### Tuning the density of PtSi (Pnma): a search over strain along [001] under uniaxial stress

At which strain along [001] under uniaxial stress does the density of PtSi (Pnma) come to 11.855 g/cm³, within 0.009 g/cm³? Calculations with revPBE, run in SIESTA 5.4.2, are used to find out. The settings open to calculation are limited to 0, +1, +2 and +3 %.

The initial calculation, at 0 %, returns 11.871 g/cm³.

At this stage the result is too high. It is known that stretching a crystal usually lowers its density, so the search moved to +2 %, which gave 11.791 g/cm³.

With the target between the values found at 0 % and +2 %, the next run is made at +1 %, giving 11.828 g/cm³.

The target of 11.855 g/cm³ falls between the results of two adjacent settings, 0 % and +1 %, and no available setting lies between these. Neither result is within the tolerance. The best available is 0 %, giving 11.871 g/cm³, and a straight-line estimate places the target near +0.4 %.